We seek the pressure at which AlBiO3 (R3m) has a density of 8.94 g/cm³, to within 0.02 g/cm³. The density is calculated with PBEsol using VASP 6.6.1. Consider only 0, 2.5, 5 and 7.5 GPa, since runs at any other setting are not possible here.

At 0 GPa, the calculation yields 8.50 g/cm³. The value so far is too low. Since pressure raises the density, the next setting is 5 GPa. It gives 8.80 g/cm³.

A linear estimate based on the last two runs gives about 7.3 GPa. At 7.5 GPa, the nearest available setting, the result is 8.93 g/cm³. This meets the target of 8.94 g/cm³ within the tolerance. The search ends after three runs.

The complete sequence of runs is summarized below.

| pressure (GPa) | density (g/cm³) |
|---|---|
| 0 | 8.50 |
| 5 | 8.80 |
| 7.5 | 8.93 |